### Screening films that contain bismuth by ionisation energy

The task: find one of 8 films that contain bismuth whose ionisation energy is 4.335 eV, within 0.050 eV. We calculate candidates one by one with r2SCAN+rVV10 in VASP. The geometries are those relaxed with PBEsol, not with the method used for the values.

Earlier work gives us the band gap for all candidates. The table collects them.

| candidate | crystal structure | film | band gap (eV) |
|---|---|---|---|
| Bi2Se3(100) | Pnma | 17.5 Å | 1.204 |
| GaBi(110) | zinc blende | 9.0 Å | 0.233 |
| Al3InBi3As(010) | Cm | 4.4 Å | 1.457 |
| Bi2O3(001) | P-42_1c | 5.5 Å | 2.803 |
| KBiS2(11-20) | R-3m | 6.1 Å | 0.968 |
| BaLaHfBiO6(001) | – | 9 Å, Bi at the surface | 3.162 |
| GaBiO3(11-20) | R3c | 5.5 Å | 2.786 |
| AgBiS2(11-20) | R-3m | 8.0 Å | 1.007 |

The choice follows a trend from earlier results for films that contain bismuth: a larger band gap mostly comes with a higher ionisation energy. First we calculate GaBi(110). We get 4.191 eV. This is too low. So we pick a crystal with a larger band gap: AgBiS2(11-20), with 1.007 eV. It gives 4.826 eV. Above the target. Next comes KBiS2(11-20), with a smaller band gap of 0.968 eV. It gives 4.340 eV. That matches the target of 4.335 eV, and we stop here after three runs.